To find the biaxial strain in the (001) plane at which Y3ScCu4 (Im-3m) had a volume per atom of 20.6 Å³, within 0.1 Å³, a series of PBE calculations was run in VASP. Runs were possible at -3, -1.5, 0, +1.5 and +3 % and at no intermediate or further settings.

The first run, at 0 %, gave 20.2 Å³. The value so far was too low. Since stretching a crystal usually gives it more volume, the next run used +1.5 %, which gave 20.5 Å³. The result lay within the tolerance of the target, so the search for 20.6 Å³ was complete after two runs.